Calculations with PBEsol, performed in GPAW, are used to find the biaxial strain in the (111) plane that brings the density of ZnS (zinc blende) to 4.235 g/cm³ within 0.006 g/cm³. Only the settings -1, -0.5, 0, +0.5 and +1 % could be sampled in the runs.

The first calculation, at 0 %, gives 4.207 g/cm³.

The last value was found to be too low. This points to the side of -0.5 %, because stretching a crystal usually lowers its density, and a value of 4.236 g/cm³ was obtained with that setting.

This result meets the target within the tolerance. The search was accordingly concluded, two runs having been made in all.